The question for GaRu (CsCl type) is at which biaxial strain in the (110) plane its density reaches 10.744 g/cm³, within 0.020 g/cm³. We are answering it with PBEsol calculations in the unnamed code. We can carry out the calculations at -1, 0, +1 and +2 %, and at no other settings.

Starting from 0 %, we get 10.615 g/cm³.

Our current value is too low, and stretching a crystal usually lowers its density. That tells us which side to search, so the next setting was -1 %, giving 10.743 g/cm³. That does it. At -1 % the result is 10.743 g/cm³, which meets the target of 10.744 g/cm³, after two runs in total.